Which strain along [0001] under uniaxial stress brings the transverse strain of Sc2O3 (R-3c) to -0.313 %, within 0.060 %? Calculations with rigid-ion Morse, carried out in LAMMPS, settle this. The available runs are limited to -2, -1, +1 and +2 %.

We begin at -2 %. The result is 0.608 %. At this stage the value is too high. Because a crystal that is stretched in one direction usually shrinks across it, the search moves to +1 %. The result is -0.302 %. With this result the target is met within the tolerance. In total the search took two runs.